# The biaxial strain in the (001) plane at which SrO (rock salt) reaches a chosen birefringence

At which biaxial strain in the (001) plane does the birefringence of SrO (rock salt) reach -0.005, within 0.001? To answer this I ran calculations with r2SCAN+D3(BJ)-ATM in the unnamed code. Runs are possible only at the following settings: -1.6, -0.8, 0, +0.8 and +1.6 %.

The first run, at 0 %, gave 0.000. Since the value was too high and the direction was not yet known, I made a second run at +0.8 %, obtaining 0.002. Drawing a straight line through the last two results, one arrives at about -2.00 %. The closest setting available is -1.6 %, and it gave -0.005. With this result the target is met within the tolerance, after three runs.